Problem: at which thickness of a film with (110) faces does the surface energy of MgO (rock salt) reach 2.360 J/m², within 0.006 J/m²? Calculations with PBEsol in GPAW 26.7.0 answer this. Runs can be carried out at 4.5, 7.4, 10.4 and 13.4 Å and at no other setting.

A first calculation at 13.4 Å returns 2.339 J/m².

The first run used a setting at one end of the range, and its value was too low. Only settings on one side remain, so the next run uses 7.4 Å. It gives 2.356 J/m².

The deviation from the target 2.360 J/m² is within the tolerance. The search ends here.